Which of 13 crystals of two elements comes to a minimum direct gap of 1.7 eV, within 0.2 eV, was determined through successive r2SCAN+D3(BJ) calculations in GPAW, one candidate per run. The mean atomic mass of each candidate is already known and is listed in the following table.

| candidate | structure | mean atomic mass (u) |
|---|---|---|
| Mg2Sn | antifluorite | 56 |
| YCl3 | C2/m | 49 |
| HgBr2 | P4_2/nmc | 120 |
| BaO | rock salt | 77 |
| SF6 | Im-3m | 21 |
| ZrS2 | P6_3mc | 52 |
| P2O3 | Fd-3m | 22 |
| MoF6 | Pnma | 30 |
| BrF3 | Cmc2_1 | 34 |
| TiS3 | P2_1/m | 36 |
| LiF | wurtzite | 13 |
| VS4 | C2/c | 36 |
| H5C7 | P2_1 | 7 |

In earlier results for crystals of two elements, the minimum direct gap mostly falls as the mean atomic mass rises, and this relation guided which candidate came next.

Starting with BrF3, the calculation gives a minimum direct gap of 2.9 eV.

This is too high, so a crystal with a higher mean atomic mass is taken next: YCl3, with a mean atomic mass of 49 u. It gives 5.1 eV.

The result for YCl3 moved away from the target, contrary to the rule of thumb, which shows that the mean atomic mass is not the only factor. Since the value exceeds the target, the next candidate is BaO, whose mean atomic mass is higher at 77 u. Its result is 2.3 eV.

As the value is above the target, HgBr2 is chosen next for its higher mean atomic mass of 120 u, and it gives 1.8 eV.

Its result meets the target of 1.7 eV within the tolerance, which identifies it as the crystal sought.